Tuning the mean nearest-neighbour distance of TiTaO4 (Pmn2_1) by varying the biaxial strain in the (100) plane

The task is to find the biaxial strain in the (100) plane at which TiTaO4 (Pmn2_1) has a mean nearest-neighbour distance of 1.972 Å, within 0.001 Å. For this, calculations are made with PBE in VASP 6.6.1. Runs are restricted to a fixed set of settings, namely -2, -1, 0, +1 and +2 %.

First, the calculation is run at 0 %, giving 1.978 Å. A value that is too high has been obtained. As stretching a crystal usually moves its atoms apart, the next run is made at −2 %. This run yields 1.967 Å. If a straight line is drawn through the last two results, the target is reached at about −1.1 %. The run is made at the nearest available setting, −1 %, and gives 1.972 Å. This is within the tolerance, so the search is complete.